Reaching a target minimum direct gap in LiYO2 (P2_1/c) by varying the biaxial strain in the (001) plane

We want the biaxial strain in the (001) plane at which LiYO2 (P2_1/c) has a minimum direct gap of 4.14 eV. A deviation of up to 0.01 eV is acceptable. The calculations use PBE in FLEUR. Runs are available only at -2.4, -1.2, 0, +1.2 and +2.4 %.

At 0 %, the first run yields 4.21 eV. We are above the target. To learn the direction, a second run is needed. At +2.4 % it gives 4.08 eV. By a linear estimate, the target lies at about +1.3 %. The nearest setting available is +1.2 %, which yields 4.14 eV. This falls within the tolerance. No further runs are needed.